A chosen phonon-limited resistivity at 300 K sought among crystals that contain silicon

Among 13 crystals that contain silicon, one with a phonon-limited resistivity at 300 K of 4.5 μΩ cm within 1.0 μΩ cm is sought. PBEsol calculations in the unnamed plane-wave code, one candidate at a time.

Earlier calculations give the Drude plasma energy of each candidate:

<table>
<tr><th>candidate</th><th>Drude plasma energy (eV)</th></tr>
<tr><td>OsSi (CsCl type)</td><td>6.2</td></tr>
<tr><td>SrSi2 (I4_1/amd)</td><td>3.6</td></tr>
<tr><td>ZrNiSi4 (R-3m)</td><td>3.1</td></tr>
<tr><td>La2InSi (Amm2)</td><td>2.7</td></tr>
<tr><td>Ta2Si (I4/mcm)</td><td>3.4</td></tr>
<tr><td>Ir3Si2 (P-3m1)</td><td>6.4</td></tr>
<tr><td>Nb2CuSi2 (Immm)</td><td>4.1</td></tr>
<tr><td>VWSi4 (Cmmm)</td><td>3.8</td></tr>
<tr><td>LaRuSi3 (I4mm)</td><td>4.2</td></tr>
<tr><td>ZrHfSiB (P4/mmm)</td><td>5.4</td></tr>
<tr><td>TaWSi2Ge2 (Amm2)</td><td>4.4</td></tr>
<tr><td>PtSi2 (Pnnm)</td><td>4.1</td></tr>
<tr><td>NbSi2 (I4/mmm)</td><td>5.3</td></tr>
</table>

Previous results for crystals that contain silicon mostly pair a higher Drude plasma energy with a lower phonon-limited resistivity at 300 K, and candidates are chosen accordingly. Candidate 1 is La2InSi, with a phonon-limited resistivity at 300 K of 95.4 μΩ cm. The result is too high, which points to a higher Drude plasma energy. The next candidate is therefore Ir3Si2, with a Drude plasma energy of 6.4 eV, and it gives 4.0 μΩ cm. Close enough to 4.5 μΩ cm, so this is the crystal sought.